**Searching among crystals that contain zirconium for a given band gap**

This search looked for a crystal among 11 crystals that contain zirconium with a band gap of 1.283 eV, within 0.200 eV. The band gap was computed one candidate at a time, with r2SCAN+rVV10 in the unnamed plane-wave code.

Earlier calculations had given the mean nearest-neighbour distance for each candidate, as shown in the following table.

| candidate | structure | mean nearest-neighbour distance (Å) |
|---|---|---|
| Zr2SeS3 | P3m1 | 2.59 |
| Zr2SiGeO8 | I-4 | 1.78 |
| ZrSnS4 | P-3m1 | 2.57 |
| Ba2ZrSnO6 | Fm-3m | 2.24 |
| Y2Zr2O7 | Fd-3m | 2.13 |
| Zr2TiTe6 | C2/m | 2.84 |
| Ca2ZrTiO6 | P4/mmm | 2.12 |
| ZrHfSi2S2 | P4mm | 2.60 |
| MgZrO3 | Imma | 2.04 |
| ZrCu | Cmcm | 2.63 |
| ZrHfO4 | Pmmn | 2.07 |

Earlier results showed a trend for crystals that contain zirconium: those with a larger mean nearest-neighbour distance mostly had a smaller band gap. This guided which candidate was tried. For the first candidate, Zr2SeS3, the band gap was 0.856 eV. Since the result was below the target, I moved to a smaller mean nearest-neighbour distance and took ZrSnS4 (2.57 Å). This gave 1.231 eV. This crystal was therefore the one sought, found after two runs.